Target: a volume per atom of 11.616 Å³ for ZrHf7C8 (C2/m), within 0.020 Å³. Setting varied: pressure. Method: LDA in SIESTA. Values are available at 0, 2.5, 5 and 10 GPa. Other settings have no entries.

First run: at 0 GPa, 12.043 Å³.
Because pressure lowers the volume per atom, a value that is too high calls for a move to 2.5 GPa. The run with 2.5 GPa gives 11.933 Å³.
A linear estimate places the target at about 9.7 GPa. So the next run is at 10 GPa, which gives 11.627 Å³.
That is within the tolerance. In total the search took three runs.